The question was at which biaxial strain in the (0001) plane the in-plane stress of Nb4BPTe2 (P-3m1) reaches −2.790 GPa, within 0.300 GPa. It was answered by calculations with PET-OMat-S in UPET. Runs can only be carried out at the following settings: -1.5, -0.75, +0.75 and +1.5 %.

A first run was made at −0.75 % and gave −1.364 GPa. It is known that more stretching needs more tensile stress. With the current value too high, the search was therefore moved to −1.5 %, where −2.839 GPa was found.

This lies within the tolerance, and the search was stopped after two runs. An interpolation between the runs places exactly −2.790 GPa at about −1.475 %.